Cu2HgGeS4 (I-42m): reaching a set strain normal to the plane by adjusting biaxial strain in the (100) plane

I am looking for the biaxial strain in the (100) plane at which the strain normal to the plane of Cu2HgGeS4 (I-42m) comes to -1.66 % (within 0.20 %), using HSE12+SOC in the unnamed code. For this question I am limited to the settings -2, -1, +1 and +2 %, and I cannot place runs between them.

My first calculation was at +1 %. The result is -1.21 %.

The value so far was too high. Since a crystal that is stretched in a plane usually gets thinner across it, I moved to +2 %, on the side this points to, and obtained -2.41 %.

No setting meets the tolerance. The target of -1.66 % lies between the results for +1 % and +2 %, which are neighbours among the available settings, but neither result is close enough. The closer of the two is +1 %, at -1.21 %. A straight line between the two results reaches the target at about +1.4 %.